There are 11 crystals of space group P3m1 that contain phosphorus to choose from. We want one with a shear modulus of 41 GPa, give or take 1 GPa. We calculate one candidate at a time with PBE in VASP. The following table gives the mean nearest-neighbour distance of every candidate, taken from earlier calculations.

| candidate | mean nearest-neighbour distance (Å) |
|---|---|
| Al2InP3 | 2.4068 |
| Ga3As2P | 2.4347 |
| AlGa2As2P | 2.4317 |
| InAgPCl | 2.4971 |
| CsAu3PCl | 2.5901 |
| ScAlP2 | 2.4301 |
| In3AsP2 | 2.5954 |
| Mg2PCl | 2.5140 |
| B2PN | 1.6997 |
| K2Sn2SbP | 3.0129 |
| Al3P2N | 2.1437 |

Among crystals of space group P3m1 that contain phosphorus, a larger mean nearest-neighbour distance mostly goes with a lower shear modulus. This is known from earlier results. It guided my choice.

First we calculate B2PN. It gives 185 GPa. The result is above the target. The next candidate should have a larger mean nearest-neighbour distance. We choose In3AsP2, at 2.5954 Å. It gives 29 GPa. A straight line through the last two results puts the target at a mean nearest-neighbour distance of about 2.5265 Å. Of the crystals left, Mg2PCl comes closest, at 2.5140 Å. It gives 15 GPa. With Mg2PCl, we got further from the target. This does not fit the rule of thumb. The mean nearest-neighbour distance is only part of the story. The search continues. Since the result is too low, we look for a smaller mean nearest-neighbour distance. Al2InP3 has 2.4068 Å. Its result is 41 GPa. This result is within the tolerance, so the search is over. This is the crystal we wanted.